# AlNi3 (Cu3Au type): adjusting biaxial strain in the (001) plane to obtain a required strain normal to the plane

At which biaxial strain in the (001) plane does the strain normal to the plane of AlNi3 (Cu3Au type) reach -2.59 %, within 0.30 %? This is determined here through PBEsol calculations in VASP. Only the settings -2, -1, +1 and +2 % are accessible to the calculations.

The search begins at -1 %, which gives 1.24 %. At this stage the result is too high. It is known that a crystal that is stretched in a plane usually gets thinner across it. The search therefore moves to +2 %, where the value is -2.63 %. This meets the target within the tolerance. The search concludes after two runs. An interpolation between the runs places the exact value of -2.59 % at approximately +1.97 %.